# Screening crystals of space group P-43m that contain nitrogen by band gap

The task is to find, among 8 crystals of space group P-43m that contain nitrogen, a crystal with a band gap of 0.89 eV, to within 0.10 eV. Each candidate is calculated separately with r2SCAN in VASP 6.6.1. The atomic positions and cell shapes had already been relaxed with PBE. The present calculations start from those structures.

The table below gives the mean atomic mass of each candidate, which is known in advance.

```
candidate,mean atomic mass (u)
Fe4N,47.5
Al4P3N,26.9
B4P3N,18.8
SiGeC4N8,18.6
ScAl3N4,22.7
In4AsN3,72.0
In4P3N,70.8
AlIn3N4,53.4
```

For crystals of space group P-43m that contain nitrogen, earlier results suggest a pattern. Where the mean atomic mass is higher, the band gap is mostly smaller. We let this guide the search.

We start the search with ScAl3N4 and obtain 3.75 eV.

Too high. To bring the value down, we move to a higher mean atomic mass. The next candidate is AlIn3N4 with 53.4 u, and it gives 0.75 eV.

A straight line through the last two results puts the target at a mean atomic mass of about 52.0 u. Of the crystals left, Fe4N comes nearest, with 47.5 u. It gives 0.00 eV.

The result for Fe4N moved away from the target, against the rule of thumb. So the mean atomic mass is not all that matters. The search goes on. We are below the target, so the next crystal should have a lower mean atomic mass. Al4P3N fits, with 26.9 u, and gives 0.91 eV.

This is within the tolerance of the target, so this crystal is the one we were looking for.